## Searching films that contain tin for a chosen work function

A work function of 3.90 eV, within 0.03 eV, is wanted from one of 11 films that contain tin. Calculations with PBE in SIESTA test the candidates one after another. Each candidate's mean nearest-neighbour distance, taken from earlier calculations:

```
candidate         crystal structure                               film  mean nearest-neighbour distance (Å)
AlCu3Sn2(10-10)                   –            11 Å, Al at the surface                                 2.54
Ti2ZnSn(110)                   Pmmm                              7.1 Å                                 2.78
Li7Sn2(100)                    Cmmm                              9.7 Å                                 2.74
AuPdSnPb(11-20)                   –             8 Å, Pb at the surface                                 2.80
Ni2AuSn(110)                Heusler                              8.8 Å                                 2.65
Ni2AgSn(100)                      –             7 Å, Ni at the surface                                 2.69
Ni2Pd2Si3Sn(010)                  –            11 Å, Sn at the surface                                 2.40
Ge3Sn3Br2(10-10)                  –  11 Å, H-capped, Br at the surface                                 2.54
SnGeSiC(11-20)                  R3m                              5.6 Å                                 2.09
CuSn4(110)                        –             8 Å, Sn at the surface                                 2.70
Nb2SnS(010)                    Imm2                              7.1 Å                                 2.58
```

Among films that contain tin, those with a larger mean nearest-neighbour distance mostly have a smaller work function, according to earlier results. The search follows this.

First comes Ge3Sn3Br2(10-10), with a result of 5.32 eV. We need to come down, so we choose AuPdSnPb(11-20), whose mean nearest-neighbour distance is larger, at 2.80 Å. This gives 3.91 eV. This crystal fits. No further candidate is needed.